One by one, 9 crystals of space group P-6m2 can be calculated with PET-OMat-S in UPET 0.3.1. The question is which of them has a shear modulus of 24.45 GPa, within 5.00 GPa. From earlier calculations, the mean nearest-neighbour distance of each candidate is already known:

| candidate | mean nearest-neighbour distance (Å) |
|---|---|
| FeCo2Pd | 2.5088 |
| Cr3Ge2 | 2.3590 |
| Zr2Nb3N5 | 2.2578 |
| HfTa2N3 | 2.2535 |
| ScTiInC | 2.4259 |
| MgSnN2 | 2.1593 |
| Na6GeTe | 2.9916 |
| ZrNi6Si4 | 2.3225 |
| ScNbFe4 | 2.5558 |

A pattern from earlier results for crystals of space group P-6m2 helps here: those whose mean nearest-neighbour distance is larger mostly have a shear modulus that is lower. First up is ZrNi6Si4, which gives 77.90 GPa. The value is above the target, so the next choice is ScNbFe4, with a larger mean nearest-neighbour distance of 2.5558 Å, and it gives 61.78 GPa. That is too high, so the next candidate should have a larger mean nearest-neighbour distance: Na6GeTe, at 2.9916 Å. It gives 6.55 GPa. After three runs, the search stops here. The pattern in the data, together with the rule behind the search, places the wanted mean nearest-neighbour distance somewhere between 2.5558 Å and 2.9916 Å. None of the remaining candidates lies in that interval, and the best result so far is 6.55 GPa, for Na6GeTe.